## The pressure that gives BaGe3SnO9 (P-6c2) a chosen minimum direct gap

The task is to find a pressure for BaGe3SnO9 (P-6c2). At that pressure, the minimum direct gap should be 5.16 eV, within 0.04 eV. Calculations with HSE06@PBE in GPAW 26.7.0 answer this. These calculations used fixed structures. They had been relaxed earlier with PBEsol. The settings at which a calculation may be performed are restricted to 0, 4, 8 and 16 GPa.

The first result is 4.92 eV. It comes from the run at 0 GPa. The first run used a setting at one end of the range. Its result was too low. Only settings on one side remain. The next run uses 4 GPa. It gives 5.16 eV. The value is close enough to the target. No further runs are needed.